PBE calculations in the unnamed code locate the strain along [0001] under uniaxial stress that gives YSc2N3 (P-3m1) a transverse strain of 0.41 %, within 0.04 %. The available runs cover -2, -1, +1 and +2 % and no settings in between.

The search begins at +1 %, which gives -0.18 %.

The current result is too low, and a crystal that is stretched in one direction usually shrinks across it. The search therefore tries -2 % next and obtains 0.39 %. That result meets the tolerance, and the search ends after two runs.